The task is to find the biaxial strain in the (001) plane giving KLaZr2O6 (I-42m) a density of 5.416 g/cm³, to within 0.009 g/cm³. Runs are done with PET-MAD-S 1.6 in UPET. Runs are possible only at -0.8, 0, +0.8 and +1.6 %.

The first result, at +1.6 %, is 5.356 g/cm³. The value so far is too low. Since stretching a crystal usually lowers its density, the next run used 0 %, which gave 5.476 g/cm³.

A linear estimate from the last two runs puts the target near +0.80 %. We run at +0.8 %, the closest available setting, and get 5.416 g/cm³. The result meets the target of 5.416 g/cm³ within tolerance, and the search is complete.